Search among crystals of three elements for a target minimum direct gap

Which of 11 crystals of three elements has a minimum direct gap of 1.56 eV, within 0.20 eV? We calculate the minimum direct gap for one candidate at a time, with HSE06 in VASP. The table lists the formation energy of each candidate as obtained in earlier calculations.

```
candidate	formation energy (eV/atom)
InAgSe2 (I-42d)	-0.56
SrTa2O6 (P-31m)	-3.14
SnPb5Te6 (C2/m)	-0.44
CsSnI3 (Cmcm)	-1.09
Ca2HfO4 (I4/mmm)	-3.28
Li2GeTe3 (Imm2)	-0.60
Zn2SeO (P-4m2)	-1.07
Ba2SrS3 (Immm)	-2.29
GaBiO3 (Cm)	-1.56
BaMg2As2 (P-3m1)	-1.11
AlBiO3 (R-3c)	-2.10
```

Earlier results show that for crystals of three elements the formation energy and the minimum direct gap mostly move in opposite directions: a higher formation energy, a smaller minimum direct gap. The choice follows this rule.

Starting with CsSnI3, we obtain a minimum direct gap of 2.52 eV. This is too high, so next is a crystal with a higher formation energy: Li2GeTe3, with −0.60 eV/atom. It gives 0.74 eV. A linear estimate from the last two results places the target near a formation energy of −0.83 eV/atom. The closest remaining candidate is Zn2SeO, at −1.07 eV/atom, which gives 1.49 eV. With the target, 1.56 eV, met, this is the crystal sought. The search ends after three runs.